Matching the lattice parameter a of Se (C2/m) to a target by changing the pressure

We search for the pressure that brings the lattice parameter a of Se (C2/m) to 6.726 Å ± 0.020 Å. All runs use r2SCAN in VASP. The available settings are 0, 1.5, 3, 4.5 and 6 GPa. No other settings can be run.

The search begins at 4.5 GPa, which gives 6.658 Å. The last result is too low, and pressure usually shortens the lattice parameters. The next setting is 3 GPa. It yields 6.737 Å. This lies within the tolerance. The search stops here, after two runs. An interpolation between runs puts the exact value of 6.726 Å at about 3.21 GPa.